Which of 9 cadmium-doped crystals has a substitution energy of 2.5 eV, within 0.1 eV? The substitution energy is calculated for one candidate at a time, with PET-MAD-S 1.6 in UPET 0.3.1.

The change in volume per atom of each candidate is known from earlier calculations and is listed below.

```
candidate,crystal structure,defect,change in volume (%)
MgGa3,P6_3/mmc,"Cd-doped, cell of 24 atoms",1.042
ScAlGaN3,I4mm,"Cd-doped, cell of 30 atoms",2.592
AlPd,P2_13,"Cd-doped, cell of 32 atoms",1.458
InAlSb2,R3m,"Cd-doped, cell of 28 atoms",0.888
NaYS2,R-3m,"Cd-doped, cell of 28 atoms",-2.202
Mg3Ag13,P4mm,"Cd-doped, cell of 32 atoms",0.624
ScGaInSb3,I4mm,"Cd-doped, cell of 30 atoms",-0.322
Ba2AlSbO6,Fm-3m,"Cd-doped, cell of 40 atoms",4.272
Ag3SbSe3,R3c,"Cd-doped, cell of 28 atoms",0.315
```

Earlier results indicate that, for cadmium-doped crystals, the substitution energy is mostly higher where the change in volume per atom is larger. The choice of candidates follows this pattern. The search begins with Cd-doped Ag3SbSe3. Its substitution energy is -0.2 eV. Since the value is too low, we turn to Cd-doped AlPd, with a larger change in volume per atom of 1.458 %. The result is 1.4 eV. A linear estimate from the last two results places the target near a change in volume per atom of 2.244 %. The closest remaining candidate is Cd-doped ScAlGaN3 (2.592 %), which yields 2.5 eV. This is the crystal that was sought, and no further candidates need to be checked.